## Finding the biaxial strain in the (001) plane that gives TiN (rock salt) a chosen Fermi velocity

The task is to find the biaxial strain in the (001) plane at which TiN (rock salt) has a Fermi velocity of 6.848 ×10⁵ m/s, within 0.020 ×10⁵ m/s. The calculations are carried out with PBE in VASP 6.6.1. Calculations are possible at -1.5, -0.75, 0, +0.75 and +1.5 %, but not at any setting in between.

A first run at 0 % yields 6.955 ×10⁵ m/s. Since the value is too high and one run cannot indicate the direction, we try +1.5 % next. This gives 6.757 ×10⁵ m/s.

From a straight line through the two most recent points, the target lies near +0.81 %. At +0.75 %, the nearest available setting, the result is 6.856 ×10⁵ m/s. The target of 6.848 ×10⁵ m/s is met within the tolerance, and the search ends here.